Target: a maximum zone-centre phonon frequency without LO shift of 350.73 cm⁻¹ for ZrS2 (single layer), within 0.50 cm⁻¹. Setting varied: strain along a shortest lattice vector under uniaxial stress. Method: LDA in VASP. Keep in mind that the calculations are available at -1.5, -0.75, 0, +0.75 and +1.5 % and at no other settings.

Starting at -0.75 %, we obtain 348.32 cm⁻¹. That is too low, and a single run does not tell us which way to move. A second run at +0.75 % gives 343.74 cm⁻¹. A straight line through the last two runs reaches the target at about -1.54 %. The nearest available setting is -1.5 %, which gives 350.70 cm⁻¹. This is acceptably close to the target of 350.73 cm⁻¹, so the search is complete.

Below is the complete list of runs, kept in the order in which they were done.

```
strain (%)  max. phonon at Γ, no LO shift (cm⁻¹)
-0.75                                     348.32
0.75                                      343.74
-1.5                                      350.70
```